Target: a density of 3.355 g/cm³ (within 0.010 g/cm³) for NaScO2 (R-3m). The biaxial strain in the (0001) plane is varied and each setting is calculated with PBE in CP2K. The answer is limited to the computed settings, which are -1.5, 0, +1.5 and +3 %.

A first calculation at 0 % yields 3.440 g/cm³.

So far the value is too high. It is known that stretching a crystal usually lowers its density. Accordingly +1.5 % is tried next and yields 3.360 g/cm³.

With this run the target of 3.355 g/cm³ is reached within the tolerance, after two runs in all.